Among 9 crystals of space group P4/mmm, you look for an elastic constant C13 of 73.21 GPa, with a tolerance of 5.00 GPa. The calculations run one by one in GPAW 26.7.0 with PBE.

The table below lists the formation energy of each candidate, taken from earlier calculations.

```
candidate   formation energy (eV/atom)
ZnNi                             -0.25
NiCu                              0.06
Mg2CdBiCl3                       -0.95
Nb2SiC                           -0.01
CuGePF                           -0.54
YHF2                             -2.84
TaNbSi2                          -0.14
Na4Mg2CS2                        -0.17
AlFeCo2                          -0.32
```

Earlier results for crystals of space group P4/mmm show that a higher formation energy mostly goes with a higher elastic constant C13. We use this to choose the next candidate.

The first candidate is TaNbSi2, and its elastic constant C13 comes out as 47.23 GPa. Too low, so you choose NiCu, whose formation energy is higher at 0.06 eV/atom. The calculation gives 146.29 GPa. Joining the last two results by a straight line, you expect the target at a formation energy of about -0.09 eV/atom. You pick Nb2SiC, at -0.01 eV/atom, and get 72.25 GPa. That matches the target of 73.21 GPa, and the search ends after three runs.